We search 13 crystals of space group Cmcm for a minimum direct gap of 10.61 eV, within 0.20 eV. Each candidate needs its own calculation. These use HSE06@PBE in GPAW. The crystal structures were relaxed beforehand with PBEsol.

The mean atomic mass is already known for each candidate. The table lists it.

\begin{tabular}{lr}
\hline
candidate & mean atomic mass (u) \\
\hline
RbAg2I3 & 113.7 \\
TlAg2I3 & 133.5 \\
MgSeO4 & 27.9 \\
NaBF4 & 18.3 \\
SrZrO3 & 45.4 \\
MgAl2O4 & 20.3 \\
Li2TeO4 & 29.4 \\
NaNbO3 & 32.8 \\
MgHf2O5 & 57.7 \\
WMoO6 & 47.0 \\
MgZnHF3 & 24.6 \\
AgNbO3 & 49.8 \\
CsAuO2 & 90.5 \\
\hline
\end{tabular}

We know something about crystals of space group Cmcm from earlier results. When their mean atomic mass rises, their minimum direct gap mostly falls. So a candidate with a higher mean atomic mass likely has a smaller minimum direct gap.

We start with CsAuO2. The result is 3.71 eV. We are below the target. Next is NaBF4, with a lower mean atomic mass of 18.3 u. Its result is 10.56 eV. The value agrees with 10.61 eV within the tolerance. So this crystal is the one we wanted.